Finding the pressure that gives AlIn5N6 (Cm) a chosen band gap

Our task is to find the pressure at which AlIn5N6 (Cm) has a band gap of 0.28 eV, within 0.01 eV. Calculations with PBEsol, run in GPAW 26.7.0, will answer it. The choice is restricted to 0, 2.5, 5, 7.5 and 10 GPa, since these are the only settings at which a run can be made.

The search opens with a run at 0 GPa, which gives 0.15 eV.
An extreme setting was used first, and it produced a value below what we want. The search can only go one way from there. The next run, with 2.5 GPa, gives 0.20 eV.
A linear estimate from the last two runs puts the target near 6.5 GPa. The nearest setting we can use is 7.5 GPa, and it gives 0.28 eV.
This result lies within the tolerance, which completes the search.

All of these runs are gathered in the table that follows, listed in the order in which they were done.

```
pressure (GPa)  band gap (eV)
0                        0.15
2.5                      0.20
7.5                      0.28
```